## Which of the crystals of space group P4/mmm meets a target transverse speed of sound

Which of 9 crystals of space group P4/mmm has a transverse speed of sound of 3.607 km/s, within 0.050 km/s? The transverse speed of sound is calculated with PET-OMat-S in UPET, one candidate at a time. Earlier calculations already give the mean nearest-neighbour distance of each candidate:

```
candidate,mean nearest-neighbour distance (Å)
TiAl5Cu,2.5781
V2AlFe3,2.4534
TaCo6Mo,2.5220
Hf2NiRu,2.7742
K2ZrWO6,2.1525
TiTaCo2,2.5580
Mn6Ni2CN,2.0803
Nb2CuRu,2.7400
FeCo6Pt,2.5130
```

In earlier results for crystals of space group P4/mmm, a lower transverse speed of sound mostly came with a larger mean nearest-neighbour distance, so the mean nearest-neighbour distance serves as a guide. For the first candidate, TiTaCo2, the calculated transverse speed of sound is 2.401 km/s. That is too low, so a crystal with a smaller mean nearest-neighbour distance is next: K2ZrWO6, whose mean nearest-neighbour distance is 2.1525 Å. It gives 4.184 km/s. Too high, so the next pick has a larger mean nearest-neighbour distance. That is V2AlFe3, at 2.4534 Å, and it comes out at 3.635 km/s. This is the crystal we were looking for, found after three runs.